We want to find the biaxial strain in the (001) plane at which Zr3HfO8 (Amm2) has a density of 6.940 g/cm³, within 0.020 g/cm³. The runs are done with MACE-MPA-0+D3(BJ) in MACE. Keep in mind that calculations are available only at -1.5, -0.75, 0, +0.75 and +1.5 %, so the answer has to be one of these settings.

The calculation at 0 % comes out at 7.027 g/cm³.

So far the result is too high. Recall that stretching a crystal usually lowers its density. Following that, we try +1.5 % next and obtain 6.864 g/cm³.

Drawing a straight line through the last two results, we expect the target at about +0.80 %. The nearest setting we can use is +0.75 %, and it gives 6.946 g/cm³.

This meets the target of 6.940 g/cm³ within the tolerance, so no further runs are needed.